Task: among 14 crystals that contain rhodium, find one whose density is 10.52 g/cm³, within 0.20 g/cm³. The density comes from PBEsol calculations in GPAW, done one at a time.

The mean atomic mass is already known for every candidate:

| candidate | structure | mean atomic mass (u) |
|---|---|---|
| Co2AgRh | P3m1 | 82.2 |
| Al3NiRhRu | P4mm | 57.3 |
| Rh3Mo | P6_3/mmc | 101.2 |
| Ti2NiRh | P4/mmm | 64.3 |
| PdRh2 | Immm | 104.1 |
| Al2RhIr | Heusler | 87.3 |
| Cu6RhIr | P-6m2 | 84.6 |
| RhRu3 | Pmm2 | 101.5 |
| Ti2MnRh | P4/mmm | 63.4 |
| Rh3Si2 | P-3m1 | 73.0 |
| CuRh2Se4 | spinel | 83.6 |
| TaRh6W | P4/mmm | 122.8 |
| CoRh2O4 | spinel | 47.0 |
| Al5RhW2 | P4/mmm | 75.7 |

Earlier results for crystals that contain rhodium show that those with a higher mean atomic mass mostly have a higher density. This guides the choice of the next candidate. For a start, Ti2NiRh is taken. Its density is 7.74 g/cm³. The value lies below the target, so the next candidate needs a higher mean atomic mass. Al2RhIr, with 87.3 u, gives 10.86 g/cm³. A linear estimate through the last two points gives a mean atomic mass of about 84.8 u. The nearest candidate still untried is Cu6RhIr, at 84.6 u, and it gives 11.54 g/cm³. Contrary to the rule of thumb, Cu6RhIr takes the value away from the target. So the mean atomic mass does not settle everything. The search proceeds. Since the value is too high, Al5RhW2 is chosen next for its lower mean atomic mass, 75.7 u. It gives 8.49 g/cm³. A straight line through the last two results puts the target at a mean atomic mass of about 81.6 u. Of the remaining candidates, Co2AgRh comes nearest, with 82.2 u, and gives 10.50 g/cm³. With 10.50 g/cm³, Co2AgRh meets the target. In total, five runs were made.